The aim is the share of Ga replaced by In that brings the density of GaAlP2 (R3m) to 3.32 g/cm³ within 0.02 g/cm³. The calculations use PBE in VASP. Calculations are available only at 0, 33.3, 66.7 and 100 %.

A first run at 0 % returns 3.16 g/cm³.

Because the first run, at the end of the range, produced a value below the target, the search continued on the only side left. The run at 33.3 % gave 3.33 g/cm³.

With this, the search for 3.32 g/cm³ is complete after two runs.